Finding the pressure at which Ta2C (CdI2 type) reaches a target longitudinal speed of sound

We want the pressure at which Ta2C (CdI2 type) has a longitudinal speed of sound of 5.73 km/s. A tolerance of 0.01 km/s is allowed. The runs use PBEsol in VASP. Only 0, 3, 6 and 9 GPa can be used as settings.

First run: 0 GPa. Result: 5.58 km/s.

As the first run was made at an end of the range and fell short, there is just one direction left to explore. Trying 6 GPa gives 5.73 km/s.

Close enough. The search stops after two runs.